Which of 12 crystals that contain selenium has a band gap of 0.40 eV, to within 0.08 eV? The band gap is calculated with r2SCAN in GPAW 26.7.0, one candidate at a time. The formation energy of every candidate is already known from earlier calculations. The values are these.

```json
[
  {"candidate": "PtSnSe (P2_13)", "formation energy (eV/atom)": -0.63},
  {"candidate": "Pb4Te2SeS (Pm)", "formation energy (eV/atom)": -0.52},
  {"candidate": "AlGaSe2 (I4/mcm)", "formation energy (eV/atom)": -0.68},
  {"candidate": "AgSbTeSe (I-4m2)", "formation energy (eV/atom)": -0.08},
  {"candidate": "Cd12TeSeS10 (P1)", "formation energy (eV/atom)": -0.78},
  {"candidate": "Pb3TeSe2 (C2/m)", "formation energy (eV/atom)": -0.60},
  {"candidate": "Pb7Te3Se3S (Cm)", "formation energy (eV/atom)": -0.58},
  {"candidate": "K2SeBr6 (Fm-3m)", "formation energy (eV/atom)": -1.14},
  {"candidate": "Cd8TeSe3S4 (P3m1)", "formation energy (eV/atom)": -0.74},
  {"candidate": "Rb2Li2SeS (P4mm)", "formation energy (eV/atom)": -1.39},
  {"candidate": "Mg3Zn3Cd2Se8 (Cmm2)", "formation energy (eV/atom)": -1.05},
  {"candidate": "In2TeSe (R-3m)", "formation energy (eV/atom)": -0.45}
]
```

Earlier results suggest a rule for crystals that contain selenium. Those with a higher formation energy mostly show a smaller band gap, and the next candidate is picked accordingly.

The first candidate is K2SeBr6, with a band gap of 1.85 eV. Too high. The next candidate should have a higher formation energy, so PtSnSe (−0.63 eV/atom) is tried. It gives 0.58 eV. A straight line through the last two results puts the target at a formation energy of about −0.56 eV/atom. Of those left, Pb7Te3Se3S comes nearest (−0.58 eV/atom) and gives 0.76 eV. Against the rule of thumb, Pb7Te3Se3S ends up further from the target. Clearly formation energy is not the only factor. The search goes on. Since the value is too high, In2TeSe is chosen for its higher formation energy of −0.45 eV/atom. Its result is 0.00 eV. On a linear estimate the target needs a formation energy of about −0.52 eV/atom. Among the remaining candidates, Pb4Te2SeS is closest at −0.52 eV/atom. Its result is 0.36 eV. Having found the crystal that meets the target, the search stops after five runs.